Which pressure gives CsCrP2Se7 (C2) a band gap of 1.930 eV, within 0.006 eV? Runs with HSEsol in VASP 6.6.1 are used to find it. Before these calculations, all structures had been relaxed with PBE. Runs are available only at 0, 0.5, 1, 1.5 and 2 GPa.

The first run, at 0 GPa, gives 2.058 eV. The starting setting was the most extreme one available. Its value exceeded the target. Settings on the far side do not exist, so the search moved the other way. With 0.5 GPa, the value is 2.003 eV. From a straight line through the last two runs, the target lies at about 1.16 GPa. At 1 GPa, the nearest setting, the result is 1.976 eV. A straight line through the last two results meets the target near 1.85 GPa. The run at 2 GPa gives 1.928 eV. This is within the tolerance of the target, so the search stops.